**Finding a crystal with a chosen density among crystals of space group P3m1**

Among 8 crystals of space group P3m1, one with a density of 4.3 g/cm³ (tolerance 0.3 g/cm³) is sought. Each candidate is calculated separately, MACE-MPA-0 in MACE.

Candidates with their known mean atomic mass:

<table>
<tr><th>candidate</th><th>mean atomic mass (u)</th></tr>
<tr><td>AlSbAsN</td><td>59</td></tr>
<tr><td>CuAuSn2</td><td>124</td></tr>
<tr><td>Zn3SeS2</td><td>57</td></tr>
<tr><td>TiSiSn2O8</td><td>37</td></tr>
<tr><td>PtSnPbC</td><td>133</td></tr>
<tr><td>Al3AsN2</td><td>31</td></tr>
<tr><td>Co3Ag2Ru</td><td>82</td></tr>
<tr><td>Zn6TeS5</td><td>57</td></tr>
</table>

For crystals of space group P3m1, earlier results link mean atomic mass and density: where the mean atomic mass is higher, the density is mostly higher as well. This sets the order of the search. PtSnPbC is calculated first and gives 10.3 g/cm³. Too high. AlSbAsN, whose mean atomic mass is 59 u, is lower in mean atomic mass and gives 4.8 g/cm³. Above target. Next is Zn3SeS2, with a lower mean atomic mass of 57 u: 4.4 g/cm³. That is within the tolerance around the target of 4.3 g/cm³, so this crystal is the answer. The search took three runs.